Using PET-MAD-S 1.6 in UPET 0.3.1, we look for the strain along [100] under uniaxial stress that brings the mean nearest-neighbour distance of Rb2CaHfSe4 (C2/m) to 2.910 Å, within 0.001 Å. We're limited here, because the only settings available for a run are 0, +1.2, +2.4 and +3.6 %.

We start at 0 %, which gives 2.900 Å. The value so far is too low, and since stretching a crystal usually moves its atoms apart, the next setting to try is +1.2 %, which gives 2.902 Å.

We're heading in the right direction, just not far enough yet. Going on to +3.6 % gives 2.910 Å. This lands close enough to 2.910 Å, so we are done after three runs.